Among 10 crystals that contain barium, we look for one with a formation energy of -2.98 eV/atom, to within 0.10 eV/atom. Each candidate is calculated in turn, with r2SCAN in VASP. Earlier calculations give us the mean nearest-neighbour distance of every candidate, listed below.

| candidate | structure | mean nearest-neighbour distance (Å) |
|---|---|---|
| BaSr2Hf4PbO12 | P4/mmm | 2.226 |
| Ba2LuTaO6 | P4/mmm | 2.204 |
| BaMgI2F2 | Cm | 2.414 |
| BaCu2AsP | P4mm | 2.497 |
| Ba3Nb2SnO9 | P4/mmm | 2.220 |
| BaGaGeF | P4/nmm | 2.633 |
| BaZr2PbO6 | P4/mmm | 2.260 |
| BaHg2AsP | P4mm | 2.803 |
| BaHfSO2 | P4/mmm | 2.366 |
| Ba2ZrPbO6 | I4/m | 2.246 |

Among crystals that contain barium, a larger mean nearest-neighbour distance mostly goes with a higher formation energy, according to earlier results. That helps us pick the next candidate.

We begin with Ba2LuTaO6, which gives -3.40 eV/atom. Too low, so we move to a larger mean nearest-neighbour distance and try BaZr2PbO6 (2.260 Å), which gives -3.18 eV/atom. Going by a straight line through the last two points, a mean nearest-neighbour distance of about 2.311 Å should hit the target. The nearest candidate left is BaHfSO2 (2.366 Å), giving -3.05 eV/atom. So this is the crystal we wanted, and the search ends here.